Crystals that contain gallium: selection by effective hole mass

The search covers 9 crystals that contain gallium and seeks an effective hole mass of 0.323 mₑ, within 0.060 mₑ. Each step is one revTPSS calculation in VASP. Structures had been relaxed with PBEsol before these calculations.

From earlier calculations, the candidates have the following band gaps:

| candidate | structure | band gap (eV) |
|---|---|---|
| Ga2AsP | P-4m2 | 1.3 |
| Al3Ga2AsP4 | R3m | 1.4 |
| AlGa3In2N6 | Cm | 0.9 |
| YGa3N4 | Amm2 | 0.9 |
| YAlGa2N4 | P-42m | 1.4 |
| Ga2BP3 | P3m1 | 0.8 |
| YAlGa2N4 | Pm | 1.3 |
| Lu2AlGaO6 | C2/m | 3.7 |
| Ga2InAsP2 | Imm2 | 0.9 |

In earlier results for crystals that contain gallium, band gaps and effective hole masses mostly rise together. A larger band gap thus suggests a larger effective hole mass.

First candidate: YAlGa2N4 (Pm), with 1.742 mₑ.

The result is above the target. A smaller band gap is needed, so Ga2BP3 (0.8 eV) comes next and gives 0.247 mₑ.

The value falls short of the target, so the choice moves to a larger band gap. AlGa3In2N6 (0.9 eV) gives 0.313 mₑ.

The search is over: this is the crystal sought. Total: three runs.